Which of 15 crystals of space group P4/mmm has a heat capacity at 300 K of 22.89 J/(K·mol of atoms), within 0.30 J/(K·mol of atoms)? The heat capacity at 300 K is calculated for one candidate at a time with PBEsol in VASP. The table below lists the volume per atom for each candidate. These values come from earlier calculations.

```
candidate  volume per atom (Å³)
InPt5P                     15.5
TiTa3C4                    10.7
Sc2SbP                     21.4
PtRh                       14.2
SrAuO2                     14.9
Mg2SeS                     18.8
TiRu6Mo                    13.8
La2PSe                     26.9
Na4SeS                     24.3
TiInN2                     11.1
AlCuPt2                    13.6
RbKCl2                     32.9
Al2CuRu                    13.1
Ti2PtW                     15.2
GaAlN2                      8.9
```

To decide which candidate to try, we use what is known about crystals of space group P4/mmm. Earlier results show that those with a larger volume per atom mostly have a higher heat capacity at 300 K.

The first candidate is Ti2PtW. Its heat capacity at 300 K comes out as 23.96 J/(K·mol of atoms).

This is too high, so the next candidate should have a smaller volume per atom. We take TiInN2, whose volume per atom is 11.1 Å³. It gives 21.37 J/(K·mol of atoms).

From the last two results, a straight line points to a volume per atom near 13.5 Å³. AlCuPt2 is nearest among those left, with 13.6 Å³, and gives 23.99 J/(K·mol of atoms).

Linear estimate: a volume per atom of about 12.6 Å³. Nearest candidate left: Al2CuRu, with 13.1 Å³. Result: 22.89 J/(K·mol of atoms).

No further crystals need to be checked, because this result is within the tolerance. This crystal is the one that was looked for.